## How the biaxial strain in the (010) plane can be chosen to give Ge5C7 (Cm) a set volume per atom

Using r2SCAN in the unnamed code, we search for the biaxial strain in the (010) plane at which the volume per atom of Ge5C7 (Cm) equals 12.19 Å³ to within 0.02 Å³. Here the choice is limited: a run can be performed at -2.25, -1.5, -0.75 and 0 %, and at no other setting.

The search opens with a run at -1.5 %, which gives 12.03 Å³. We know that stretching a crystal usually gives it more volume. With the current value too low, this points us toward 0 %, and the run there gives 12.30 Å³.

A straight line through the last two runs reaches the target at about -0.61 %. The nearest available setting is -0.75 %, which gives 12.18 Å³. That falls within the tolerance, so no further runs are needed, and the search is complete after three runs.